### Selecting from crystals of space group P6_3/mmc that contain tellurium by density

The aim is to find, among 13 crystals of space group P6_3/mmc that contain tellurium, a crystal whose density is within 0.10 g/cm³ of 6.97 g/cm³. Each candidate is calculated in turn with PBE in GPAW. The mean atomic mass of each candidate is already known:

| candidate | mean atomic mass (u) |
|---|---|
| RbLiTe2 | 86.90 |
| CaTe | 83.84 |
| ZrPbTe3 | 136.24 |
| KLiTe2 | 75.31 |
| PbTe | 167.40 |
| CaZrTe3 | 102.82 |
| AlInTe3 | 104.92 |
| SrZrTe3 | 112.33 |
| NaLiTe2 | 71.28 |
| NaAuTe | 115.85 |
| BaTiTe3 | 113.60 |
| BaZrTe3 | 122.27 |
| CsLiTe2 | 98.76 |

For crystals of space group P6_3/mmc that contain tellurium, earlier results indicate that the density is mostly higher where the mean atomic mass is higher. This guides the choice.

The search begins with BaTiTe3, with a density of 5.83 g/cm³.

The value falls short of the target, so ZrPbTe3, with a higher mean atomic mass of 136.24 u, comes next and gives 6.95 g/cm³.

This result is within tolerance of the target, so this is the crystal sought.